We want to find the biaxial strain in the (100) plane at which AlH3O3 (P2_1/c) has a minimum direct gap of 8.428 eV, give or take 0.010 eV. To find it, we run PBE0@PBE calculations in GPAW 26.7.0. All calculations start from crystal structures relaxed with PBE+D3(BJ). The available settings are limited to -3, -2, -1 and 0 %.

The first calculation is done at 0 %. It comes out at 8.238 eV.

The first run already used a setting at one end of the range, and its result came out too low. That leaves only the settings on one side, so the next run uses -1 %, which gives 8.335 eV.

The last two runs, joined by a straight line, put the target at roughly -2.0 %. At -2 %, the closest setting to that, the result is 8.428 eV.

This is close enough to the target, and no further runs are needed.

Here is a summary of all the runs above, kept in the order in which they were carried out.

| strain (%) | minimum direct gap (eV) |
|---|---|
| 0 | 8.238 |
| -1 | 8.335 |
| -2 | 8.428 |